Finding a target Fermi velocity among crystals that contain cadmium

We search 8 crystals that contain cadmium for a Fermi velocity of 5.6 ×10⁵ m/s, within 0.1 ×10⁵ m/s, running PBEsol in Quantum ESPRESSO on a single candidate at each step. Before these calculations, we relax all crystal structures with PBE.

We already know the mean atomic mass of each candidate. The values follow.

```
candidate	structure	mean atomic mass (u)
CdCuO2	R3m	52.0
CdHgO2	P4/mmm	86.2
CdCoO2	R3m	50.8
CrCdTe2	R3m	104.9
MnCd2Rh	Heusler	95.7
CdTe	rock salt	120.0
CdSb	wurtzite	117.1
CdSiN2	P-6m2	42.1
```

The search draws on earlier results for crystals that contain cadmium, which show that a higher mean atomic mass mostly comes with a higher Fermi velocity.

1. For the first candidate, CrCdTe2, the calculation yields a Fermi velocity of 3.3 ×10⁵ m/s.
2. The result lies below the target. We move to a higher mean atomic mass and take CdTe (120.0 u), which yields 5.5 ×10⁵ m/s.

This meets the target of 5.6 ×10⁵ m/s, and the search stops after two runs.